Among 14 crystals that contain niobium, the task is to find a crystal whose density of states near the Fermi level is 0.34 states/eV per atom to within 0.01 states/eV per atom. The density of states near the Fermi level is calculated with rev-vdW-DF2, in CP2K, candidate by candidate. The geometries used were relaxed with r2SCAN in advance.

The mean atomic mass of each candidate is already known and is listed below.

```json
[
  {"candidate": "Zr2NbN3", "structure": "P-3m1", "mean atomic mass (u)": 52.90},
  {"candidate": "TiTaNb2N4", "structure": "P3m1", "mean atomic mass (u)": 58.83},
  {"candidate": "Nb4WSi5", "structure": "R-3m", "mean atomic mass (u)": 69.59},
  {"candidate": "HfTaNb2N4", "structure": "P3m1", "mean atomic mass (u)": 75.16},
  {"candidate": "TiNb3CN3", "structure": "R3m", "mean atomic mass (u)": 47.58},
  {"candidate": "Hf3Nb3C4", "structure": "P3m1", "mean atomic mass (u)": 86.22},
  {"candidate": "HfTiNb2Si4", "structure": "Pm", "mean atomic mass (u)": 65.56},
  {"candidate": "NbO2", "structure": "I4_1/amd", "mean atomic mass (u)": 41.63},
  {"candidate": "Nb2PC", "structure": "P6_3/mmc", "mean atomic mass (u)": 57.20},
  {"candidate": "ZrNbCN", "structure": "R3m", "mean atomic mass (u)": 52.54},
  {"candidate": "NbW2Mo3", "structure": "C2/m", "mean atomic mass (u)": 124.74},
  {"candidate": "HfTi3NbN5", "structure": "I4mm", "mean atomic mass (u)": 48.50},
  {"candidate": "NbMo3CN3", "structure": "P3m1", "mean atomic mass (u)": 54.35},
  {"candidate": "NbIr", "structure": "Pmma", "mean atomic mass (u)": 142.56}
]
```

For crystals that contain niobium, earlier data link a higher mean atomic mass to a higher density of states near the Fermi level in most cases, and this steers the selection.

Starting with Hf3Nb3C4, the calculated density of states near the Fermi level is 0.61 states/eV per atom. Too high, so the search moves to a lower mean atomic mass and takes NbO2, with 41.63 u. The result is 0.25 states/eV per atom. The straight line through the two latest results meets the target at a mean atomic mass near 52.78 u. The next candidate, Zr2NbN3 (52.90 u), returns 0.36 states/eV per atom. A linear estimate from the last two results places the target near a mean atomic mass of 50.85 u. The closest remaining candidate is ZrNbCN, at 52.54 u, which gives 0.33 states/eV per atom. Close enough to 0.34 states/eV per atom, so this crystal is the one looked for.